The question is which of 15 crystals that contain zirconium has a formation energy of -1.109 eV/atom, within 0.060 eV/atom. The formation energy is calculated for one candidate at a time with PET-MAD-S 1.6 in UPET 0.3.1. Values of volume per atom known from earlier calculations are listed below for each candidate:

| candidate | structure | volume per atom (Å³) |
|---|---|---|
| ZrTi7N4 | Amm2 | 12.8 |
| Zr2TiPdSi4 | Pm | 16.5 |
| ZrHf5C6 | C2/m | 12.6 |
| ZrVSi2 | Pmc2_1 | 15.4 |
| Zr2Nb3C2N3 | I4mm | 11.6 |
| Zr2HfTiN4 | C2/m | 11.4 |
| ZrHfGe2 | Pmmm | 18.7 |
| ZrHfNb2N4 | I-4m2 | 11.4 |
| Zr3Hf2TiN6 | Cm | 11.6 |
| ZrPbH3 | Cmcm | 13.3 |
| ZrHfN2 | P4/mmm | 11.9 |
| Zr4CN | Cmmm | 16.6 |
| ZrTi3V2N6 | Pmm2 | 9.7 |
| ZrMoCN | R3m | 11.3 |
| Zr6CN5 | C2/m | 12.3 |

The choice was guided by a trend seen in earlier results for crystals that contain zirconium: a larger volume per atom mostly comes with a higher formation energy.

For ZrTi3V2N6, taken as the first candidate, -1.679 eV/atom is obtained. This is too low, so a crystal with a larger volume per atom is taken next: Zr6CN5, with a volume per atom of 12.3 Å³. It gives -1.858 eV/atom. The rule of thumb fails for Zr6CN5, whose result is further from the target. This shows that volume per atom is not the whole story, and the search continues. To bring the result up, ZrVSi2 was tried, having a larger volume per atom of 15.4 Å³. It gives -0.594 eV/atom. The linear estimate based on the last two points gives a volume per atom of about 14.1 Å³. Among the candidates not yet calculated, ZrPbH3 is closest at 13.3 Å³. It gives -0.164 eV/atom. Contrary to the rule of thumb, ZrPbH3 moved the result away from the target. Volume per atom alone does not decide the outcome, and the search goes on. To bring the result down, ZrHf5C6 was tried, having a smaller volume per atom of 12.6 Å³. It gives -1.110 eV/atom. With the target of -1.109 eV/atom matched within tolerance, the search ends at this crystal after five runs.